**Crystals of space group R3m: selecting by minimum direct gap**

Question: which of 11 crystals of space group R3m has a minimum direct gap of 5.39 eV, within 0.10 eV? The minimum direct gap is calculated with SCAN in GPAW, one candidate at a time. The geometries come from an earlier relaxation with PBEsol.

Candidates and their known mean atomic mass:

| candidate | mean atomic mass (u) |
|---|---|
| Zn2SeS | 60.4 |
| LiCNO | 12.2 |
| GeTe | 100.1 |
| Ga2AsP | 61.3 |
| CdPbTeSe | 131.5 |
| AgCNO | 37.5 |
| MgSiN2 | 20.1 |
| TiSiC2 | 25.0 |
| AlGaSbAs | 73.3 |
| GaAlSb2 | 85.1 |
| BaSrZr2O6 | 50.3 |

The choice rests on earlier results for crystals of space group R3m. In these, the minimum direct gap mostly falls as the mean atomic mass rises.

The first candidate is AgCNO. Its minimum direct gap comes out at 1.96 eV. Too low. Next comes a crystal with a lower mean atomic mass, LiCNO (12.2 u). Result: 5.41 eV. This crystal matches the target 5.39 eV. The search stops after two runs.